The task is to find, among 10 crystals that contain nitrogen, a crystal with a Fermi velocity of 10.828 ×10⁵ m/s, to within 0.200 ×10⁵ m/s. Each candidate is calculated separately with PBE+rVV10L in VASP.

Earlier calculations provide a useful starting point. The table lists the mean nearest-neighbour distance of every candidate.

| candidate | mean nearest-neighbour distance (Å) |
|---|---|
| HfN (rock salt) | 2.263 |
| NbN (NiAs type) | 2.224 |
| MoN (WC type) | 2.183 |
| ZrN (rock salt) | 2.293 |
| MoN (I4/mmm) | 2.081 |
| VWN2 (Pmm2) | 2.123 |
| WMoN2 (P-3m1) | 2.181 |
| TiNbCN (P4/mmm) | 2.189 |
| ZrWN2 (R-3m) | 2.210 |
| MoN (NiAs type) | 2.175 |

A trend from earlier results guides the choice. Among crystals that contain nitrogen, those whose mean nearest-neighbour distance is larger mostly have a Fermi velocity that is higher.

We start the search with MoN (I4/mmm) and obtain 4.676 ×10⁵ m/s. We are below the target, so the next crystal should have a larger mean nearest-neighbour distance. HfN fits, with 2.263 Å, and gives 10.773 ×10⁵ m/s. That is close enough to 10.828 ×10⁵ m/s, and the search ends with this crystal.